The exercise asked at which biaxial strain in the (001) plane the density of SiS2 (Ibam) reached 1.978 g/cm³, within 0.005 g/cm³. Calculations with r2SCAN+D4 in the unnamed code were used to answer it. The available settings were 0, +0.8, +1.6 and +2.4 %, and no calculations were made between or beyond them.

We began at +0.8 % and obtained 2.042 g/cm³.

The result so far was too high. Since stretching a crystal usually lowers its density, the next run used +1.6 %, which gave 2.010 g/cm³.

The linear estimate from the last two runs was about +2.40 %. The closest setting available was +2.4 %, and it gave 1.979 g/cm³.

The result was close enough to 1.978 g/cm³, within the tolerance, and the search stopped here.

Each of the runs above appears in the table below, listed in the order of calculation.

```
strain (%)  density (g/cm³)
0.8                   2.042
1.6                   2.010
2.4                   1.979
```